### Matching the maximum atomic spin moment of LiMnAsO4 (Pnma) to a target through the share of Mn replaced by Fe

Using SIESTA 5.4.2 and PBE+U, we sought the share of Mn replaced by Fe at which the maximum atomic spin moment of LiMnAsO4 (Pnma) comes to 3.764 μB, with a tolerance of 0.050 μB. These calculations use structures relaxed with PBE. The calculations are limited to 0, 25, 50, 75 and 100 %.

Starting at 0 %, we obtain 4.702 μB. With the first run at an extreme setting and its value too high, the search can only continue to one side. 25 % gives 4.700 μB.

Right direction, too short a step. Going on to 75 % gives 4.694 μB. Still short of the target after the last step, we go further to 100 %, which yields 3.740 μB. With 3.740 μB at 100 %, the target of 3.764 μB is met after four runs.